Among 14 films that contain oxygen we look for a crystal whose electron affinity is 4.89 eV to within 0.20 eV. Each candidate is calculated separately with r2SCAN, using VASP 6.6.1. The structures were not relaxed with the method used here but were obtained earlier with PBEsol.

For each candidate, the table lists the band gap obtained in earlier calculations.

```json
[
  {"candidate": "NbGaO4(100)", "crystal structure": "C2/m", "film": "11.9 Å", "band gap (eV)": 3.707},
  {"candidate": "ScAl2InO6(010)", "crystal structure": "P2_1/c", "film": "7.7 Å", "band gap (eV)": 3.006},
  {"candidate": "GeO2(001)", "crystal structure": "rutile", "film": "5.8 Å", "band gap (eV)": 2.877},
  {"candidate": "MgZn3O4(11-20)", "crystal structure": "P3m1", "film": "4.9 Å", "band gap (eV)": 2.330},
  {"candidate": "NiP2O6(11-20)", "crystal structure": "P-31m", "film": "9.0 Å", "band gap (eV)": 2.383},
  {"candidate": "GeSnO4(010)", "crystal structure": "Cmmm", "film": "6.6 Å", "band gap (eV)": 1.801},
  {"candidate": "Li2CO3(001)", "crystal structure": "C2/c", "film": "5.6 Å", "band gap (eV)": 5.769},
  {"candidate": "Ta2FeO6(100)", "crystal structure": "P4_2/mnm", "film": "7.2 Å", "band gap (eV)": 0.405},
  {"candidate": "Hf3S2O4(100)", "crystal structure": "–", "film": "8 Å, S at the surface", "band gap (eV)": 1.933},
  {"candidate": "CoAgO2(11-20)", "crystal structure": "R-3m", "film": "8.5 Å", "band gap (eV)": 0.507},
  {"candidate": "CaSO4(110)", "crystal structure": "F-43m", "film": "6.0 Å", "band gap (eV)": 5.935},
  {"candidate": "AlNO4(100)", "crystal structure": "P2_1", "film": "11.6 Å", "band gap (eV)": 2.360},
  {"candidate": "MgO(110)", "crystal structure": "rock salt", "film": "14.9 Å", "band gap (eV)": 2.686},
  {"candidate": "Sc2BiBrO4(101)", "crystal structure": "–", "film": "7 Å, O at the surface", "band gap (eV)": 3.239}
]
```

For films that contain oxygen, earlier results suggest that a larger band gap usually comes with a smaller electron affinity, so the choice follows that trend.

For Li2CO3(001), chosen first, the result is 0.62 eV. The result is below the target. The next candidate should have a smaller band gap, and GeSnO4(010) (band gap 1.801 eV) gives 6.26 eV. Linear estimate from the last two results: the target should lie at a band gap near 2.765 eV. The closest remaining candidate is MgO(110), with 2.686 eV. Its result is 2.14 eV. A straight line through the last two results puts the target at a band gap of about 2.095 eV. Of the remaining candidates, Hf3S2O4(100) comes nearest (1.933 eV) and gives 4.97 eV. The search ends here after four runs: this crystal meets the target.